Tuning the change in volume per atom of GaAs (zinc blende) through the pressure

We look for the pressure that gives GaAs (zinc blende) a change in volume per atom of -5.254 %, within 0.300 %, using PET-OMat-S+D3(BJ) calculations in UPET 0.3.1. The available runs cover 2, 4, 6 and 8 GPa and nothing in between.

The search opens at 6 GPa, where the result is -7.331 %. That is too low, and a single run does not show which way to go, so a second run follows at 4 GPa. It gives -5.232 %. The value meets the target of -5.254 % within the tolerance. The search is complete after two runs. Between the runs, interpolation puts the exact value of -5.254 % at about 4.02 GPa.